### Selecting one of the crystals that contain aluminium by its minimum direct gap

The aim is to find, among 11 crystals that contain aluminium, one whose minimum direct gap is 1.85 eV within 0.20 eV. Candidates are done one at a time, with PBEsol in the unnamed plane-wave code.

For each candidate, the mean nearest-neighbour distance is already known from earlier calculations. The values follow.

| candidate | mean nearest-neighbour distance (Å) |
|---|---|
| Al2SiO5 (P-1) | 1.7237 |
| Al2InBN4 (Cm) | 1.7625 |
| LaScAl2O6 (P-3m1) | 1.9306 |
| Al2Ga3Sb4As (Imm2) | 2.6005 |
| AlGa2BiO6 (Cm) | 1.9135 |
| Al2InAs2P (P3m1) | 2.4364 |
| ZnAlGaSe4 (I-4) | 2.4152 |
| Al7SbAs6 (R3m) | 2.4680 |
| Al2In4AsP5 (Pmm2) | 2.4710 |
| Al2In3As5 (R3m) | 2.5335 |
| SrHfAl2O6 (Imm2) | 1.9520 |

In crystals that contain aluminium, mean nearest-neighbour distance and minimum direct gap mostly move in opposite directions, according to earlier results. So a larger mean nearest-neighbour distance points to a smaller minimum direct gap. This guides the choice.

The first calculation, for Al2In4AsP5, gives 1.06 eV.

The result lies below the target. Next is ZnAlGaSe4, with a smaller mean nearest-neighbour distance of 2.4152 Å. It gives 1.89 eV.

This crystal meets the target of 1.85 eV. The search stops here.